We look for the thickness of a film with (11-20) faces at which GaAlAs2 (R3m) has a minimum direct gap of 1.145 eV, within 0.030 eV, using PBEsol in GPAW. The set of possible settings is limited to 4, 8, 12 and 16 Å.

We start at 4 Å and obtain 1.827 eV. An extreme setting was used first, and the result was too high. The remaining candidates all lie on one side of it. Next is 12 Å, with a result of 1.248 eV.

We are closer, but not there yet. Going further, to 16 Å, gives 1.143 eV. This is within the tolerance, so the search ends here.

The following table gives each of these runs in turn, from first to last.

<table>
<tr><th>thickness (Å)</th><th>minimum direct gap (eV)</th></tr>
<tr><td>4</td><td>1.827</td></tr>
<tr><td>12</td><td>1.248</td></tr>
<tr><td>16</td><td>1.143</td></tr>
</table>